Calculations with PET-MAD-S 1.6, run in UPET 0.3.1, are made one candidate at a time to find which of 8 crystals of space group F-43m that contain tin reaches a bulk modulus of 45.70 GPa, within 4.00 GPa.

Below, the volume per atom of each candidate is given as found in earlier calculations.

| candidate | volume per atom (Å³) |
|---|---|
| InCu4Sn | 15.0 |
| CsRbSnI6 | 44.2 |
| LiAlPtSn | 16.1 |
| CsKSnCl6 | 29.9 |
| LiCdPdSn | 17.5 |
| Cu4AgSn | 14.2 |
| Li2AuSn | 17.0 |
| Cu4AuSn | 14.2 |

Earlier results indicate that, for crystals of space group F-43m that contain tin, the bulk modulus is mostly lower where the volume per atom is larger. The choice of candidates follows this pattern.

1. We start with CsRbSnI6, which gives 10.43 GPa.
2. To bring the value up, the search moves to a smaller volume per atom. With 29.9 Å³, CsKSnCl6 is chosen, and it gives 12.73 GPa.
3. This is too low, so a crystal with a smaller volume per atom is tried next: LiCdPdSn, whose volume per atom is 17.5 Å³. It gives 75.75 GPa.

The search ends here without a match. From the results so far and the rule that guided the search, the wanted crystal should have a volume per atom between 17.5 Å³ and 29.9 Å³, but none of the untried candidates falls in that range. The closest result came from LiCdPdSn, at 75.75 GPa.